Among 13 crystals of four elements, we look for one with an elastic constant C11 of 350 GPa, to within 10 GPa. Each candidate is calculated in turn with r2SCAN, using VASP.

For each candidate the formation energy is known from earlier calculations, and the values are as follows.

| candidate | formation energy (eV/atom) |
|---|---|
| YSc2AlN4 (R-3m) | -1.846 |
| MgSnPbTe3 (P3m1) | -0.561 |
| Ba2ZrTiO6 (P4/mmm) | -3.543 |
| Al3GaSbAs3 (R3m) | -0.470 |
| AlIn3Sb3N (P3m1) | 0.054 |
| Al3CuAs2Te2 (P-4m2) | -0.514 |
| Ba2AgSbO6 (I4/m) | -1.962 |
| Ca6SiBiN2 (Fm-3m) | -0.982 |
| Ga2CdSiAs4 (I-42m) | -0.320 |
| BaSrNb2O6 (Fm-3m) | -3.156 |
| Sr6BiSbN2 (Fm-3m) | -1.114 |
| NbAlPb2O6 (Fm-3m) | -2.412 |
| Ca2InAgSe4 (I-42m) | -1.247 |

For crystals of four elements, earlier results suggest that where the formation energy is higher, the elastic constant C11 is mostly lower. That points us toward the next candidate. We start with NbAlPb2O6, which gives 295 GPa. We are below the target, so we move to a lower formation energy and take BaSrNb2O6 (-3.156 eV/atom). The result is 352 GPa. This crystal satisfies the requirement, and we can stop after two runs.